The task: find the strain along the line at right angles to a shortest lattice vector under uniaxial stress at which CuO (single layer) has a work function of 5.309 eV, to within 0.008 eV. Each run is an LDA calculation in SIESTA. Keep in mind that runs can be done at -1.2, 0, +1.2 and +2.4 % and nowhere in between.

We start at +2.4 % and get 5.414 eV.

The first result, taken at an end of the range, was too high. That leaves settings on one side only, so we go on with 0 %, which yields 5.307 eV.

That is close enough to the target of 5.309 eV, and we are done after two runs.